### Finding the pressure that sets the maximum zone-centre phonon frequency without LO shift of WSe2 (P6_3/mmc)

This search looks for the pressure at which the maximum zone-centre phonon frequency without LO shift of WSe2 (P6_3/mmc) comes to 310.19 cm⁻¹, within 0.60 cm⁻¹. Each run uses PBE+D3(BJ) in GPAW. Only the values 0, 1.5, 3 and 6 GPa can be sampled in the calculations.

The first run, at 0 GPa, gives 306.96 cm⁻¹.

Run one used the outermost setting, and the value came out too low. The remaining settings are all on one side. The search moved to 1.5 GPa. This run gave 310.11 cm⁻¹. This meets the target of 310.19 cm⁻¹ within the tolerance. The search ends.